The question here is at which biaxial strain in the (0001) plane the band gap of Sr2SiCO6 (R32) reaches 3.36 eV, within 0.01 eV. We answer it with PBE calculations in Quantum ESPRESSO. Only a fixed set of settings is available for runs, namely 0, +1, +2 and +3 %.

We start at +2 % and get 3.27 eV.

The value is too low, but one run does not show the direction. We try 0 % next and get 3.36 eV. This falls inside the tolerance, so the search is finished.